A search among crystals that contain strontium for a given effective hole mass

The target is an effective hole mass of 1.8 mₑ, within 0.1 mₑ, among 9 crystals that contain strontium. We evaluate the candidates singly with PBE+D3(BJ) in CP2K.

From earlier calculations, the band gap of each candidate is known:

<table>
<tr><th>candidate</th><th>structure</th><th>band gap (eV)</th></tr>
<tr><td>Sr4H3F5</td><td>P-43m</td><td>4.806</td></tr>
<tr><td>SrIF</td><td>P4/nmm</td><td>4.410</td></tr>
<tr><td>SrCuBiO3</td><td>Cmcm</td><td>1.537</td></tr>
<tr><td>SrCaPI</td><td>Pmm2</td><td>0.735</td></tr>
<tr><td>BaSrMgTeO6</td><td>F-43m</td><td>1.593</td></tr>
<tr><td>SrSeS</td><td>Cc</td><td>0.799</td></tr>
<tr><td>CsSrCl3</td><td>Cmcm</td><td>5.344</td></tr>
<tr><td>Sr4H7F</td><td>P-43m</td><td>1.545</td></tr>
<tr><td>SrSnS3</td><td>Pnma</td><td>0.636</td></tr>
</table>

The choice follows a trend in earlier results for crystals that contain strontium: a larger band gap usually comes with a larger effective hole mass. Our first calculation, on BaSrMgTeO6, returns 1.1 mₑ. The result falls short of the target. We therefore pick SrIF, whose band gap is larger at 4.410 eV, and obtain 0.9 mₑ. The rule of thumb fails for SrIF, whose result moves away from the target, showing that the band gap does not settle everything. The search proceeds. Since the value lies below the target, we choose a larger band gap and calculate CsSrCl3 (5.344 eV), which gives 1.8 mₑ. CsSrCl3 yields 1.8 mₑ and so meets the target. The search takes three runs.